### Tuning the mean nearest-neighbour distance of ZrHfO4 (Pmmn) by shear strain between [100] and [001]

Using VASP with PBEsol, the search determines the shear strain between [100] and [001] at which the mean nearest-neighbour distance of ZrHfO4 (Pmmn) equals 2.065 Å, within a tolerance of 0.001 Å. The available settings are 0, +2.25, +4.5 and +6.75 %, and runs at any other setting are not possible.

The initial run is made at 0 % and returns 2.067 Å. With the starting setting at the edge of what is available and its result above the target, the search can only proceed in one direction. It moves to +2.25 %, where the calculation returns 2.065 Å. The value is close enough to the target, and the workflow ends the search at this point.